Screening films with (100) faces for a specified ionisation energy

Target: an ionisation energy of 5.91 eV ± 0.08 eV. Candidates: 12 films with (100) faces. Method: HSEsol, VASP, one candidate per run. Before these calculations, all structures were relaxed with PBE.

For each candidate, the band gap is already available from previous calculations, as follows.

| candidate | crystal structure | film | band gap (eV) |
|---|---|---|---|
| TiBrCl(100) | P4/nmm | 11.5 Å | 2.82 |
| HfO2(100) | P4_2/nmc | 9.0 Å | 4.51 |
| ZrO2(100) | P4_2/nmc | 9.1 Å | 4.33 |
| HfNF(100) | Pmn2_1 | 6.6 Å | 3.23 |
| PdPtS2(100) | P2/m | 9.2 Å | 1.11 |
| GaInSbAs(100) | Pmm2 | 19.7 Å | 0.73 |
| ZrGeO4(100) | I-4m2 | 5.8 Å | 4.08 |
| Al2O3(100) | C2/m | 11.6 Å | 5.99 |
| AlGa2As3(100) | I-4m2 | 4.1 Å | 2.32 |
| TiSiO4(100) | Pmn2_1 | 8.5 Å | 3.74 |
| Cd2HgTe2Se(100) | I-4m2 | 9.2 Å | 1.53 |
| LiAgF2(100) | Pmn2_1 | 9.4 Å | 2.77 |

Earlier results for films with (100) faces show that those with a larger band gap mostly have a higher ionisation energy. This guides the choice of candidates. The first candidate is ZrO2(100), and its ionisation energy comes out at 6.11 eV. Too high. Moving to a smaller band gap, the search takes ZrGeO4(100), whose band gap is 4.08 eV, and obtains 7.61 eV. The result for ZrGeO4(100) moved away from the target, contrary to the working rule, so the band gap is not all that counts. The search continues. Since the value lies above the target, Cd2HgTe2Se(100) is chosen for its smaller band gap of 1.53 eV. Its result is 5.79 eV. Too low. Moving to a larger band gap, the search takes AlGa2As3(100), whose band gap is 2.32 eV, and obtains 5.88 eV. This crystal meets the target of 5.91 eV, which concludes the search after four runs.